We look for the pressure at which Na (hcp) has a shortest interatomic distance of 3.425 Å. A deviation of up to 0.040 Å is accepted. Each run is a PBEsol calculation with the unnamed code. Only the settings -1, 0, 0.3, 0.7, 1.5, 3, 5, 7.5 and 10 GPa are available for runs.

The search begins at 0 GPa, with a result of 3.721 Å.
The last result is too high. The relevant physics is that pressure usually brings the atoms closer together. 0.3 GPa lies on the side this suggests. Its result is 3.672 Å.
A straight line through the last two points hits the target near 1.81 GPa. Running at 1.5 GPa, the closest setting, gives 3.541 Å.
A linear estimate from the last two points puts the target near 2.56 GPa. We run 3 GPa, the closest setting. It gives 3.427 Å.
The result falls within the tolerance. The search is done, with four runs in total.